The aim here is to find the biaxial strain in the (001) plane that gives ZrTiSi4 (Amm2) a density of 4.487 g/cm³ within 0.004 g/cm³. All calculations were done with PET-MAD-S 1.6 in UPET. Only -0.5, 0, +0.5 and +1 % can be used as settings.

A first run at 0 % results in 4.514 g/cm³. At this point the result was too high. It is known that stretching a crystal usually lowers its density, so the next run used +1 % and gave 4.455 g/cm³. A straight line through the last two runs reaches the target at about +0.46 %. The nearest available setting is +0.5 %, which gives 4.485 g/cm³. The value is within the tolerance, so the search was complete after three runs.

The table below lists all runs described above, in the order in which I carried them out.

| strain (%) | density (g/cm³) |
|---|---|
| 0 | 4.514 |
| 1 | 4.455 |
| 0.5 | 4.485 |